## The strain along [0001] under uniaxial stress needed for a chosen volume per atom in GaInN2 (P3m1)

For GaInN2 (P3m1), which strain along [0001] under uniaxial stress brings the volume per atom to 13.918 Å³, within 0.007 Å³? We calculate it with PBE, using VASP 6.6.1. The settings we can actually compute are -1, -0.5, 0, +0.5 and +1 %, and no others.

The first run, at 0 %, gives 13.901 Å³.

So far the result is too low. The physics helps here: stretching a crystal usually gives it more volume. Following that, we run +0.5 % and obtain 13.936 Å³. Between 0 % and +0.5 %, which are neighbours, the result passes through 13.918 Å³. Still, neither run is within the tolerance. We report 0 % as the closest, at 13.901 Å³. A straight line between the two points gives about +0.24 % for the target.